The question for this entry: at which biaxial strain in the (001) plane does the longitudinal speed of sound of TiSi2C3 (I-4m2) reach 9.409 km/s, within 0.004 km/s? We answer it with PBEsol calculations in Quantum ESPRESSO. Runs are possible only at 0, +1, +2 and +3 %.

The first run, at 0 %, gives 9.439 km/s. The first run sat at one end of the available range and came out too high, so only settings on one side remain. The next run uses +1 % and gives 9.438 km/s.

The last step went the right way but not far enough, so we go further, to +2 %. It gives 9.407 km/s. The result lies within the tolerance, and we stop the search at this point.